The pressure at which Sb (R-3m) attains a chosen maximum zone-centre phonon frequency without LO shift

The aim here is to find the pressure at which Sb (R-3m) has a maximum zone-centre phonon frequency without LO shift of 125 cm⁻¹ to within 1 cm⁻¹. We address this with PBEsol in ABINIT. Runs are available at 0, 1.5, 3 and 4.5 GPa and at no other settings.

Beginning at 0 GPa, we find 137 cm⁻¹. Because the first run was already at a limit of the range and came out too high, the remaining choices all fall on one side. 1.5 GPa was next in line and produced 132 cm⁻¹. The linear estimate based on the last two runs is about 3.6 GPa. Running at 3 GPa, the nearest setting on offer, gives 125 cm⁻¹. This meets the target: at 3 GPa, the result is 125 cm⁻¹, after three runs in total.